## Search over strain along [0001] under uniaxial stress for a target density in Ga2TeSe (P-3m1)

The question here is at which strain along [0001] under uniaxial stress the density of Ga2TeSe (P-3m1) reaches 5.35 g/cm³, within 0.01 g/cm³. We answer it with calculations using MACE-MPA-0+D3(BJ) in MACE 0.3.16. Results can be looked up for the settings -3.6, -2.4, -1.2 and 0 %, but not for any intermediate setting.

The first run, at 0 %, gives 5.32 g/cm³. Given that the value is too low and that stretching a crystal usually lowers its density, the appropriate next setting is −2.4 %. It yields 5.40 g/cm³. A linear estimate from the last two runs puts the target near −0.9 %. We use the closest available setting, −1.2 %, and get 5.36 g/cm³. This is within the tolerance, so the search stops here.